In this example, runs with PBE in VASP are made at different settings of pressure until the mean nearest-neighbour distance of HfW2N3 (P-3m1) lies within 0.002 Å of 2.185 Å. The admissible settings are 0, 4, 8 and 16 GPa, and no values between them are computed.

Starting at 4 GPa, the calculation gives 2.175 Å.

Result so far: too low. Physical basis for the next step: pressure usually brings the atoms closer together. Next setting: 0 GPa, giving 2.184 Å. This is within the tolerance, so the search ends.